The aim of this search is to find the pressure at which the minimum optical phonon frequency of Y2GaAg (P4/mmm) reaches 99 cm⁻¹, within 1 cm⁻¹. Each run is a PET-OMat-S calculation in UPET 0.3.1. The set of settings for which runs can be carried out is fixed to 0, 1.5, 3 and 6 GPa.

At 0 GPa, the first calculation gives 90 cm⁻¹. Because the first run was made at an extreme setting and came out too low, every remaining choice lies on one side of it. The workflow therefore moves to 1.5 GPa, and this run returns 95 cm⁻¹. A linear estimate from the last two results places the target near 2.7 GPa. The next run is therefore at 3 GPa, the closest setting available, and it gives 99 cm⁻¹. The search is complete after three runs, because this value is within the tolerance.